For SnS2 (single layer), a mean nearest-neighbour distance of 2.5914 Å is wanted, with a tolerance of 0.0020 Å. The strain along a shortest lattice vector under uniaxial stress is changed from run to run, and the mean nearest-neighbour distance is calculated each time with MACE-MPA-0 in MACE. Runs are restricted to a fixed set of settings, namely 0, +1, +2 and +4 %.

First, the calculation is run at +4 %, giving 2.5666 Å. The first run was made at an end of the range, and the value obtained was too low. Only the settings on one side therefore remain, so +1 % is tried next. It gives 2.5902 Å. This is within the tolerance, so the search is complete.